## Finding the biaxial strain in the (001) plane that gives Zn3CdO4 (Cm) a chosen volume per atom

The aim is to find the biaxial strain in the (001) plane that gives Zn3CdO4 (Cm) a volume per atom of 13.72 Å³, to within 0.01 Å³. Runs with SevenNet-l3i5 in SevenNet settle the question. Runs are available only at the following settings: 0, +0.75, +1.5 and +2.25 %.

The first run, at 0 %, gives 13.48 Å³. At this point the value is too low. We know that stretching a crystal usually gives it more volume. Following that, the next choice is +1.5 %, and the result is 13.64 Å³. A straight line through the last two runs reaches the target at about +2.25 %. The nearest available setting is +2.25 %, which gives 13.72 Å³. That is within the tolerance of the target, so the search ends after three runs in total.